At which thickness of a film with (0001) faces does the mean nearest-neighbour distance of Ag (P6_3/mmc) come to 2.847 Å? The answer is found by calculations with MEAM in LAMMPS 22 Jul 2025. A deviation of up to 0.001 Å is accepted. Only the settings 4.8, 7.2, 11.9 and 16.7 Å are available for runs.

The first run is at 7.2 Å. It gives 2.844 Å. The first value falls short of the target. To find the direction, a second run is made at 11.9 Å. Its result is 2.847 Å. The result is close enough to the target. The search finishes after two runs.